The aim is the biaxial strain in the (001) plane that brings the band gap of Ru2Ge3 (P-4c2) to 0.747 eV within 0.010 eV. The calculations use HSE06@PBE in GPAW. Prior to these calculations, the structures were relaxed with r2SCAN. Calculations are available only at -0.75, 0, +0.75 and +1.5 %.

A first run at 0 % returns 0.815 eV.

The value is too high. One run cannot indicate the direction, so we add a second run at -0.75 %, which gives 0.886 eV.

The linear estimate from the last two runs places the target near +0.72 %. We run at +0.75 %, the closest available setting, and obtain 0.746 eV.

The result meets the target of 0.747 eV within the tolerance, ending the search after three runs.